# Finding the biaxial strain in the (111) plane that gives YFe2 (cubic Laves) its wanted density of states near the Fermi level

This search asks at which biaxial strain in the (111) plane YFe2 (cubic Laves) reaches a density of states near the Fermi level of 0.954 states/eV per atom, within 0.006 states/eV per atom. VASP 6.6.1 with PBE supplies the values. Only the settings -4.5, -3, -1.5 and 0 % are available for a run, and the search stays within them.

We start at 0 % and obtain 1.084 states/eV per atom. The search starts at the end of the available range, but the value there is too high. As a result, every remaining candidate lies on one side, and -1.5 % comes next. It yields 1.047 states/eV per atom. A linear estimate gives about -5.3 %. Since -4.5 % is the nearest available setting, we run it and get 0.957 states/eV per atom. This lies within the tolerance, so the search stops after three runs.